This section searches 8 crystals that contain germanium for one whose band gap is 1.143 eV, within 0.040 eV. Each candidate is calculated separately with PBE in FLEUR. Structural relaxation preceded these calculations and was performed with PBE+D3(BJ).

The table below lists each candidate together with its mean atomic mass, which is already known.

<table>
<tr><th>candidate</th><th>structure</th><th>mean atomic mass (u)</th></tr>
<tr><td>GeSnSe4</td><td>P2/m</td><td>84.54</td></tr>
<tr><td>GeSe2</td><td>Ibam</td><td>76.86</td></tr>
<tr><td>GeSeS</td><td>P3m1</td><td>61.22</td></tr>
<tr><td>GeSnSe4</td><td>C2/m</td><td>84.54</td></tr>
<tr><td>GeSiC2</td><td>P-6m2</td><td>31.18</td></tr>
<tr><td>GeSnSe2S2</td><td>P2/m</td><td>68.90</td></tr>
<tr><td>Ni2Pt3Si3Ge2</td><td>Cmmm</td><td>93.21</td></tr>
<tr><td>GeSeS</td><td>Ima2</td><td>61.22</td></tr>
</table>

In selecting candidates, use was made of the observation that crystals that contain germanium with a higher mean atomic mass mostly have a smaller band gap, according to earlier results.

The first calculation, for GeSe2, yields a band gap of 0.602 eV. Since the result is too low, GeSeS (Ima2) is chosen next for its lower mean atomic mass of 61.22 u. Its calculated value is 1.117 eV. As the result lies within the tolerance, the search ended with this crystal.